## Crystals that contain calcium: search by band gap

Which of the 11 crystals that contain calcium has a band gap of 0.691 eV, to within 0.100 eV? Calculations with revTPSS in VASP answer this, taking one candidate at a time. The atomic positions and cell shapes come from an earlier relaxation with r2SCAN.

Values of mean atomic mass, already known for all candidates, are as follows.

```
candidate            mean atomic mass (u)
SrCaZrHfO6 (F-43m)                  49.34
CaZr2PbO6 (I-42m)                   52.57
Ca4As2Se (P-6m2)                    55.59
CaTiPd4P4 (C2/m)                    63.75
CaVAsO6 (Cm)                        29.10
CaHfPd4P4 (C2/m)                    76.81
Ca3Zr3In2C2 (P-4m2)                 64.76
SrCaTi2O6 (P4/mmm)                  31.94
CaZrPd4P4 (C2/m)                    68.09
BaCa3Pd2O6 (C2)                     47.20
CaZn3O4 (R3m)                       37.53
```

In earlier results for crystals that contain calcium, the band gap mostly falls as the mean atomic mass rises: a higher mean atomic mass goes with a smaller band gap. The candidates are chosen accordingly. Calculation begins with SrCaTi2O6, which gives 1.964 eV. The value is above the target, which calls for a higher mean atomic mass. BaCa3Pd2O6, at 47.20 u, gives 0.631 eV. With this result the crystal matches the target of 0.691 eV within the tolerance, and the search stops.